## Screening sheets that contain niobium for a target minimum direct gap

To find which of 9 sheets that contain niobium came to a minimum direct gap of 1.392 eV, within 0.060 eV, candidates were calculated singly in GPAW 26.7.0 with PBE+D3(BJ). Earlier calculations had given the mean nearest-neighbour distance for each candidate, listed in the table below.

| candidate | form | mean nearest-neighbour distance (Å) |
|---|---|---|
| NbBiC2 | single layer | 2.118 |
| NbBiSe2S2 | 2 layers | 2.523 |
| NbSe2Br2 | 2 layers | 2.543 |
| NbReWS6 | 2 layers | 2.402 |
| Nb3Br8 | 2 layers | 2.621 |
| ScNbP2Br2 | single layer | 2.509 |
| NbS2Cl2 | 2 layers | 2.328 |
| NbAlBr2N2 | single layer | 2.190 |
| NbAlAs2Br2 | single layer | 2.531 |

Among sheets that contain niobium, a larger mean nearest-neighbour distance had mostly gone with a smaller minimum direct gap in earlier results. The choice was guided by this.

For the first candidate, NbBiSe2S2, the result was 0.284 eV. A candidate with a smaller mean nearest-neighbour distance was needed because the result was too low. NbAlBr2N2, with 2.190 Å, gave 2.000 eV. Taking a linear estimate through the two latest results, the target corresponded to a mean nearest-neighbour distance of about 2.308 Å. NbS2Cl2 came nearest with 2.328 Å and gave 1.492 eV. Drawing a straight line through the previous two results pointed to a mean nearest-neighbour distance of about 2.355 Å. Among those left, NbReWS6 (2.402 Å) was closest. Its result was 1.307 eV. The search stopped at this point. Its guiding rule, applied to the results obtained so far, pointed to a mean nearest-neighbour distance between 2.328 Å and 2.402 Å. No untried candidate had a mean nearest-neighbour distance in that interval. The nearest value found was 1.307 eV, for NbReWS6.